Calculations with G0W0@r2SCAN in VASP 6.6.1 are used to find the pressure that brings the minimum direct gap of Ca3HfTiO7 (I4mm) to 4.191 eV, within 0.008 eV. All structures used here had first been relaxed with r2SCAN. Calculations can be done at 0, 4, 8, 12 and 16 GPa and at no other setting.

A first calculation at 12 GPa yields 4.262 eV.
The result exceeds the target, and a single run gives no direction. A second run at 8 GPa yields 4.228 eV.
By a linear estimate from the last two runs, the target lies at about 3.6 GPa. The next run is at 4 GPa, the nearest available setting, and gives 4.191 eV.
This is within the tolerance, and the search ends.